I searched 12 crystals that contain silicon for a maximum zone-centre phonon frequency without LO shift of 219.4 cm⁻¹, with a tolerance of 20.0 cm⁻¹, calculating one candidate at a time with PET-MAD-S 1.6 in UPET. From earlier calculations I already had the mean nearest-neighbour distance of each candidate:

| candidate | mean nearest-neighbour distance (Å) |
|---|---|
| Si3GeSnC3 (Cm) | 2.001 |
| TiSiC (Cmmm) | 1.966 |
| TiTaSi2 (Cmmm) | 2.567 |
| Ca2Si3Pb3 (P-4m2) | 3.152 |
| HfTaV2Si4 (Pmmm) | 2.531 |
| Si5Sn (R32) | 2.603 |
| ZrTiV2Si4 (Pmmm) | 2.563 |
| TiTaSi2 (R-3m) | 2.538 |
| VW2Si4Ge2 (Fmmm) | 2.592 |
| TiWSi4 (Amm2) | 2.521 |
| Zr2Si3Ge5 (R3m) | 2.459 |
| Si3As3N (P6_3/m) | 2.012 |

For crystals that contain silicon, earlier results show that those with a larger mean nearest-neighbour distance mostly have a lower maximum zone-centre phonon frequency without LO shift, so I used that to guide the choice.

I began with VW2Si4Ge2. Its maximum zone-centre phonon frequency without LO shift comes out at 416.3 cm⁻¹. With the value too high, the next candidate is Ca2Si3Pb3, with a larger mean nearest-neighbour distance (3.152 Å). It yields 212.5 cm⁻¹. That matches 219.4 cm⁻¹, so this is the crystal I was after, found in two runs.